### A crystal with the chosen density among crystals that contain carbon

Among 12 crystals that contain carbon, which one reaches a density of 3.345 g/cm³, to within 0.300 g/cm³? Candidates are calculated one by one with HSE06 in the unnamed code.

The candidates and their known mean atomic masses are:

```
candidate	mean atomic mass (u)
ZnCN2 (R-3m)	26
Hf3TaSiC (Aem2)	126
Ti4CN2 (I4/mmm)	33
TiNbAlC (P-3m1)	45
Nb4WC2N3 (P-6m2)	62
HgCN2 (R-3m)	60
VMoC (P2/m)	53
SiGe4Sn3C8 (Fmm2)	48
ZrTiC2 (R-3m)	41
Ge3Sn2C (P3m1)	78
Mg2ZnC3N6 (C2/m)	20
Zr4C3O (R-3m)	52
```

For crystals that contain carbon, earlier results suggest that a higher mean atomic mass mostly goes with a higher density, and the choice of candidates follows this.

I start with ZrTiC2, which gives 5.914 g/cm³. Too high, so I pick Mg2ZnC3N6, whose mean atomic mass is lower at 20 u. Its result is 2.983 g/cm³. A straight line through the last two results puts the target at a mean atomic mass of about 23 u. Of those left, ZnCN2 comes nearest (26 u). It gives 4.064 g/cm³. Summary after three runs: the search found no crystal. With 3.345 g/cm³ as the target, the search rule and the results in hand place the wanted mean atomic mass between 20 u and 26 u, and no remaining candidate has a value there. The closest result was 2.983 g/cm³, for Mg2ZnC3N6.